### Finding the share of Na replaced by Ag that gives NaInS2 (R-3m) the density we want

The question was at which share of Na replaced by Ag the density of NaInS2 (R-3m) reaches 4.0 g/cm³, within 0.1 g/cm³. I answered it with PBEsol calculations in the unnamed plane-wave code. Runs are possible at 0, 33.3, 66.7 and 100 % and at no setting in between.

The first run, at 33.3 %, gave 4.8 g/cm³. Since the value was too high and a single run gives no direction, I tried 100 % next and got 6.2 g/cm³. The step moved away from the target, so the next run was at 0 %, on the other side, giving 4.0 g/cm³. With that, the target of 4.0 g/cm³ is met within the tolerance, and the search is done.

All of the runs above are collected here in the order I ran them.

| share replaced (%) | density (g/cm³) |
|---|---|
| 33.3 | 4.8 |
| 100 | 6.2 |
| 0 | 4.0 |